# Picking out one of the crystals that contain oxygen with a given mean nearest-neighbour distance

The task is to find, among 15 crystals that contain oxygen, a crystal with a mean nearest-neighbour distance of 2.03 Å, to within 0.01 Å, calculating one candidate at a time with MACE-MPA-0 in MACE.

Each candidate's mean atomic mass is already available, as listed here:

| candidate | structure | mean atomic mass (u) |
|---|---|---|
| NaScSn2O6 | I-42m | 40.14 |
| HfCd2SiO6 | Cm | 52.74 |
| CsSbO3 | cubic perovskite | 60.53 |
| HfAl2O5 | Cmcm | 39.06 |
| Ga3InO6 | R3 | 42.00 |
| Ba2ZrRuO6 | C2/m | 56.29 |
| TaInN2O | C2/m | 67.96 |
| SrZrRuPbO6 | I-4 | 58.31 |
| Ba2LaSbO6 | R-3 | 63.13 |
| Zn4AlInO7 | P6_3/mmc | 39.64 |
| ZnCu2SiO4 | P-3m1 | 35.57 |
| La2AlGaO6 | C2/m | 47.05 |
| Mg5CuO6 | C2/m | 23.42 |
| Li4ZrTiO6 | C2 | 21.90 |
| NbSO | Pmn2_1 | 46.99 |

For crystals that contain oxygen, earlier results show that the mean atomic mass and the mean nearest-neighbour distance mostly rise together, with a higher mean atomic mass going along with a larger mean nearest-neighbour distance, and that guides the search.

The first candidate is Ba2LaSbO6, with a mean nearest-neighbour distance of 2.22 Å.

We're above the target, so we pick Ga3InO6, whose mean atomic mass of 42.00 u is lower. That gives 1.97 Å.

The linear estimate from the last two results is a mean atomic mass of about 47.07 u. Of those left, La2AlGaO6 is nearest, with 47.05 u, and it comes out at 2.03 Å.

That settles it: this crystal is the one we were looking for.